We are looking among 14 crystals that contain titanium for one with a density of 7.17 g/cm³, give or take 0.20 g/cm³. Candidates are calculated one by one with LDA in VASP.

Here is the known mean atomic mass for every candidate.

| candidate | structure | mean atomic mass (u) |
|---|---|---|
| TiAl | P4/mmm | 37.42 |
| Ti3Cu7Mo3 | R3m | 67.41 |
| Ti3NbC4 | R-3m | 35.57 |
| TiCdAsP | R3m | 66.54 |
| Ti2O3 | R-3c | 28.75 |
| Ti2Bi2O7 | Fd-3m | 56.88 |
| TiAlC2 | P4/mmm | 24.72 |
| TiSiN2O | P2_1 | 23.99 |
| TiW3 | P4/mmm | 149.85 |
| Ti2Nb2VN5 | R3m | 40.25 |
| TiTaC2 | P4/mmm | 63.21 |
| TiGeO3 | cubic perovskite | 33.70 |
| TiVCN | P4/mmm | 31.21 |
| TiGaNi | P-62m | 58.76 |

Among crystals that contain titanium, those with a higher mean atomic mass mostly have a higher density as well, judging by earlier results. That shapes which candidate we try.

1. The first candidate is TiAl, and its density comes out at 4.05 g/cm³.
2. That is too low, so we move to a crystal with a higher mean atomic mass: Ti3Cu7Mo3, at 67.41 u. It gives 8.72 g/cm³.
3. A straight line through the last two results puts the target at a mean atomic mass of about 57.46 u. Of the crystals left, Ti2Bi2O7 comes nearest, at 56.88 u, and it gives 7.79 g/cm³.
4. That is too high, so we move to a crystal with a lower mean atomic mass: Ti2Nb2VN5, at 40.25 u. It gives 7.08 g/cm³.

The search is done, since this crystal is the match. Total: four runs.